**Finding the biaxial strain in the (0001) plane that gives MgTe (wurtzite) a chosen in-plane stress**

The in-plane stress of MgTe (wurtzite) should come to 0.6 GPa, within 0.1 GPa. The question is which biaxial strain in the (0001) plane achieves this. Runs with PBE in VASP 6.6.1 are used to find out. Settings are fixed in advance. They are -1, -0.5, +0.5 and +1 %, and runs are possible at these only.

At -1 %, the first calculation gives -0.6 GPa. So far the result is too low. Since more stretching needs more tensile stress, the search moves to -0.5 %. That run gives -0.3 GPa. The last two runs define a straight line. It meets the target near +1.00 %. The run is made at +1 %, the nearest setting, and gives 0.6 GPa. That is close enough to 0.6 GPa. No further runs are needed.

Below is the full list of runs. The rows follow the order of the calculations.

```
strain (%),in-plane stress (GPa)
-1,-0.6
-0.5,-0.3
1,0.6
```